The aim here is to find the biaxial strain in the (010) plane at which Cu2SiS3 (Cmc2_1) has a minimum direct gap of 1.29 eV, give or take 0.01 eV, using calculations with PBEsol in VASP. Only certain settings are open to the calculations here, namely 0, +0.75, +1.5 and +2.25 %.

Starting at 0 %, we obtain 1.48 eV.

The search began at an extreme setting, and the result came out too high. That leaves settings on one side only. Trying +1.5 % next gives 1.37 eV.

On a straight line through the last two points, the target falls at about +2.59 %. The closest setting we can use is +2.25 %, and it yields 1.29 eV.

The search is over: the run at +2.25 % gives 1.29 eV, which meets the target of 1.29 eV. It took three runs.